Search for a specified formation energy in crystals of space group Pmm2

Which of 12 crystals of space group Pmm2 has a formation energy of -1.6080 eV/atom, within 0.1000 eV/atom? We answer this by calculating the formation energy of one candidate after another with PBEsol in GPAW.

For each candidate, the mean atomic mass is available in advance, as listed below.

| candidate | mean atomic mass (u) |
|---|---|
| NbSn2BiO6 | 63.5 |
| SnPbSeS | 109.2 |
| Al2In4As3P3 | 69.2 |
| ZnAg6Sn | 103.9 |
| BaZr2PbO6 | 62.3 |
| Al4SbAs2P | 51.3 |
| Cd3Ag3Sn2 | 112.3 |
| CaZnAsI | 76.8 |
| Co2NiCuPt2 | 105.0 |
| ZrTiGePbO6 | 51.5 |
| Ni3Pd3Sn2 | 91.6 |
| LaSc2BiO6 | 53.4 |

The choice of candidates follows a trend from earlier results for crystals of space group Pmm2: a higher mean atomic mass mostly comes with a higher formation energy.

1. The calculation begins with SnPbSeS and yields -0.4801 eV/atom.
2. To lower the result, we select Ni3Pd3Sn2, with a lower mean atomic mass of 91.6 u. Its value is -0.3169 eV/atom.
3. Against the rule of thumb, Ni3Pd3Sn2 leads away from the target, indicating that the mean atomic mass alone does not decide the result. We continue the search. Since the result exceeds the target, the next candidate has a lower mean atomic mass. This is NbSn2BiO6 (63.5 u), which gives -1.6501 eV/atom.

It is the crystal that was looked for, and the search ends here.